Finding the biaxial strain in the (001) plane that gives NaMgAs (P4/nmm) the wanted mean nearest-neighbour distance

For NaMgAs (P4/nmm), the task is to tune the biaxial strain in the (001) plane until the mean nearest-neighbour distance is 2.7578 Å to within 0.0009 Å. The calculations were done with PBE+D3(BJ) in SIESTA 5.4.2. Keep in mind that runs are only possible at -2.4, -1.2, 0, +1.2 and +2.4 %, so the answer has to be one of those settings.

Starting at 0 %, the result is 2.7631 Å. As the value is too high and stretching a crystal usually moves its atoms apart, the search shifts to -1.2 %. That run gave 2.7608 Å. From the last two runs, a linear estimate gives about -2.8 %. The next run is at -2.4 %, the closest setting available, and it gives 2.7562 Å. No setting hits the target here. -2.4 % and -1.2 % are neighbours, and 2.7578 Å lies between their results, but neither lands within the tolerance. The closest is -2.4 %, with 2.7562 Å. A straight line between the two results reaches 2.7578 Å at about -2.0 %.